Selecting a crystal with a target effective hole mass from crystals of space group Imm2

Which of 10 crystals of space group Imm2 reaches an effective hole mass of 0.47 mₑ, within 0.02 mₑ? To answer this, the effective hole mass is calculated with SCAN in VASP, one candidate after another. Earlier calculations have already provided the band gap for every candidate, and these values are collected below.

```
candidate   band gap (eV)
MgCd2Se3             1.63
YGa3InN5             1.16
B5SbAs2P2            0.62
AlIn4AsP4            1.13
MgCd2S3              2.20
AlIn2SbP2            0.58
GaIn4AsP4            0.80
SiGe9                0.41
MgCd2Te3             1.61
Ga5SbAs2P2           0.66
```

Earlier results for crystals of space group Imm2 show that those with a larger band gap mostly have a larger effective hole mass, and this trend guides the choice of candidates.

1. For the first candidate, GaIn4AsP4, the result is 0.15 mₑ.
2. Because the value is below the target, MgCd2Se3 is tried next, since its band gap of 1.63 eV is larger. It returns 0.38 mₑ.
3. The result lies below the target, so the next candidate should have a larger band gap. This is MgCd2S3, whose band gap is 2.20 eV, and it yields 0.51 mₑ.

After three runs, the search ends without a match. Taken together with the rule that guided the selection, the results so far place the wanted crystal at a band gap between 1.63 eV and 2.20 eV, yet none of the candidates still untried falls within that interval. The closest result obtained was that of MgCd2S3, at 0.51 mₑ.